This section determines the biaxial strain in the (11-20) plane at which the mean nearest-neighbour distance of Zn2SiSnO6 (R3) equals 1.866 Å to within 0.001 Å, using r2SCAN+rVV10 calculations in the unnamed plane-wave code. The set of settings at which runs are possible is limited to 0, +1.2, +2.4 and +3.6 %.

A first calculation at 0 % gives 1.857 Å. The current value is too low. It is known that stretching a crystal usually moves its atoms apart. The search therefore moves to +2.4 %, which yields 1.866 Å. Since this is within the tolerance, the search terminates here, having required two runs.